Matching a target mean nearest-neighbour distance within a set of crystals that contain silicon

Among 11 crystals that contain silicon, one with a mean nearest-neighbour distance of 2.47 Å, within 0.03 Å, was searched for by calculating candidates one by one with vdW-DF-C09 in SIESTA.

Each candidate's mean atomic mass, known in advance, appears in the table below.

| candidate | mean atomic mass (u) |
|---|---|
| InSi2SbO8 (I-4m2) | 35.06 |
| Ti4NbW2MoSi8 (Amm2) | 60.79 |
| SiC (R-3m) | 20.05 |
| Ge2SiN4 (R3m) | 32.77 |
| LiSiNO (Pca2_1) | 16.26 |
| RuSi (P2_13) | 64.58 |
| TiSiPb2O6 (P4/mmm) | 58.63 |
| SiGePb (C2) | 102.64 |
| SiGe3Sn2N8 (Pm) | 42.53 |
| NiSi2 (fluorite) | 38.29 |
| NiPtIr2Si4 (Pm) | 93.82 |

Guided by earlier results for crystals that contain silicon, candidates were chosen on the basis that a higher mean atomic mass mostly goes with a larger mean nearest-neighbour distance among them.

For Ti4NbW2MoSi8, the first candidate, the calculated mean nearest-neighbour distance is 2.59 Å.

Being too high, the value calls for a lower mean atomic mass. For SiGe3Sn2N8, with 42.53 u, the result is 1.86 Å.

Following the linear estimate of about 57.79 u for the mean atomic mass, the next candidate was TiSiPb2O6 (58.63 u), which yields 2.03 Å.

With the results in hand and the search rule applied, the wanted crystal is expected to have a mean atomic mass between 58.63 u and 60.79 u. Among the candidates not yet tried, none lies in that range, and the search therefore ends here. The closest value was found for Ti4NbW2MoSi8, namely 2.59 Å.